**Screening of crystals of space group R3m for a chosen band gap**

This section looks among 13 crystals of space group R3m for one whose band gap lies within 0.10 eV of 0.49 eV. Each candidate was calculated in turn with WC in GPAW 26.7.0. All structures had first been relaxed using PBEsol.

The candidates and their known mean atomic masses are as follows.

```
candidate    mean atomic mass (u)
ScCdSbS                     77.80
LaLuCO                      85.47
Al2SbP                      51.67
Zn2CuAuGe2                  89.42
CaZrO2F2                    33.55
Al2BiSb                     96.18
MnCdS2                      57.87
Ni4CuAgSn2                  80.45
Sr3LaTa3O12                 59.82
TiGeSn2O8                   40.49
Ti3GeO8                     28.69
Al2SbAs                     62.66
GaBSb2                      81.01
```

Earlier results for crystals of space group R3m show that those with a higher mean atomic mass mostly have a smaller band gap, and I used this to guide the choice.

A first calculation for Sr3LaTa3O12 gave 3.23 eV. With the result too high, a higher mean atomic mass was called for, and Zn2CuAuGe2 (89.42 u) came next, giving 0.00 eV. A straight line through the last two results put the target at a mean atomic mass of about 84.93 u. Of the remaining candidates, LaLuCO came nearest (85.47 u) and gave 0.00 eV. To bring the value up, I chose ScCdSbS, whose mean atomic mass is lower at 77.80 u. Its result was 0.26 eV. With the result too low, a lower mean atomic mass was called for, and Al2SbAs (62.66 u) came next, giving 0.41 eV. This crystal is the one that was sought, and the search ended after five runs.